## Setting the volume per atom of Si6GeSn (P-42m) by strain along [110] under uniaxial stress

We need the strain along [110] under uniaxial stress that brings the volume per atom of Si6GeSn (P-42m) to 22.63 Å³, within 0.01 Å³. Runs are made with PET-OMat-S in UPET 0.3.1. We can run at 0, +0.75, +1.5 and +2.25 % and at no other setting.

Start at 0 %. Result: 22.46 Å³. The value so far is too low. Since stretching a crystal usually gives it more volume, the next setting is +1.5 %. It gives 22.63 Å³. The result is close enough to 22.63 Å³. The search ends here, after two runs.